The aim is to find which of 16 films with (110) faces that contain ruthenium has a work function of 4.362 eV, within 0.030 eV. The work function is calculated for one candidate at a time, with PBEsol in VASP. The candidates are listed below together with their mean nearest-neighbour distance. Each value is taken from earlier calculations.

| candidate | crystal structure | film | mean nearest-neighbour distance (Å) |
|---|---|---|---|
| CoNi2RuSi4(110) | – | 8 Å, Co at the surface | 2.38 |
| TaAlNiRu(110) | P4mm | 4.2 Å | 2.48 |
| TiNbRu2(110) | P4/mmm | 8.6 Å | 2.60 |
| Nb2PtRu(110) | P4/mmm | 8.1 Å | 2.66 |
| FeRu2Sn(110) | Heusler | 8.7 Å | 2.56 |
| MgZrInRu(110) | P4mm | 6.9 Å | 2.75 |
| TiCuRuW(110) | P4mm | 4.4 Å | 2.55 |
| Ru2SiGe(110) | P4/mmm | 6.3 Å | 2.49 |
| Ga2RhRu(110) | Heusler | 10.6 Å | 2.55 |
| Fe2RuPb(110) | Heusler | 6.5 Å | 2.60 |
| HfRu(110) | CsCl type | 13.6 Å | 2.72 |
| ZrRu(110) | – | 11 Å, Ru at the surface | 2.74 |
| Ti2AlRu(110) | P4/mmm | 4.4 Å | 2.55 |
| ZnIrRuSn(110) | P4mm | 6.6 Å | 2.61 |
| Al3CuRu(110) | I4mm | 6.6 Å | 2.54 |
| Ni2IrRuSi4(110) | – | 8 Å, Ir at the surface | 2.44 |

Within films with (110) faces that contain ruthenium, earlier results show a trend. Those whose mean nearest-neighbour distance is larger mostly have a work function that is smaller. This trend guides which candidate is taken next.

The search starts with FeRu2Sn(110), which gives 4.665 eV. Since the result is too high, Nb2PtRu(110) is chosen next for its larger mean nearest-neighbour distance of 2.66 Å. It yields 4.617 eV. The result is above the target. The next candidate, MgZrInRu(110), has a larger mean nearest-neighbour distance of 2.75 Å and gives 4.244 eV. Line through the last two results: mean nearest-neighbour distance ≈ 2.72 Å. Nearest candidate left is HfRu(110) at 2.72 Å. It gives 4.356 eV. The target was 4.362 eV, and this result lies within the tolerance. This crystal is therefore the one that was sought.